Objective: identify which of 8 crystals of three elements has a volume per atom of 16.3 Å³, within 0.4 Å³. The volume per atom is calculated with PBE in the unnamed plane-wave code, one candidate at a time.

For guidance, the already known mean atomic mass of the candidates is tabulated below.

```
candidate	structure	mean atomic mass (u)
Ni5Pt3Si8	Cm	69
BaTiO3	Amm2	47
Co2NiSi6	P-3m1	38
Fe5Ni3B4	Pm	42
Al7In2Ni6	R3	51
Y2ZnPt	P4/mmm	110
Si2GeSn	Pmm2	62
NiPtSi	P3m1	94
```

Earlier results for crystals of three elements show that a higher mean atomic mass mostly goes with a larger volume per atom. This guides the choice among crystals of three elements.

Ni5Pt3Si8 is calculated first. Its volume per atom is 13.5 Å³. The last value is too low. Moving to a higher mean atomic mass, the next candidate is NiPtSi, with 94 u. It gives 13.8 Å³. The result is below the target, so the next candidate has a higher mean atomic mass: Y2ZnPt, at 110 u. It gives 22.2 Å³. The mean atomic mass window set by the results and the search rule, 94 u to 110 u, contains no untried candidate, so the search ends without a match. The closest result was for NiPtSi, which gave 13.8 Å³.